The search covers 15 crystals with the rock-salt structure. The goal is a volume per atom of 18.025 Å³, within 1.000 Å³. One by one, candidates get an optB88-vdW calculation in CP2K. One property is known from the start: the mean atomic mass. The table lists it for every candidate.

| candidate | mean atomic mass (u) |
|---|---|
| PbS | 119.6 |
| GaSe | 74.3 |
| SnTe | 123.2 |
| TaB | 95.9 |
| LaAs | 106.9 |
| ScN | 29.5 |
| LaBi | 173.9 |
| KBr | 59.5 |
| GaS | 50.9 |
| BP | 20.9 |
| GaTe | 98.7 |
| BaSe | 108.2 |
| SrO | 51.8 |
| CaSe | 59.5 |
| CdSe | 95.7 |

The choice follows a trend seen in earlier results for crystals with the rock-salt structure. In these crystals, the volume per atom mostly rises with the mean atomic mass. A higher mean atomic mass usually means a larger volume per atom.

LaAs comes first. It gives 29.926 Å³. Too high. SrO has a lower mean atomic mass, namely 51.8 u, so it comes next. It gives 17.362 Å³. This crystal is the one that was sought, and the search stops.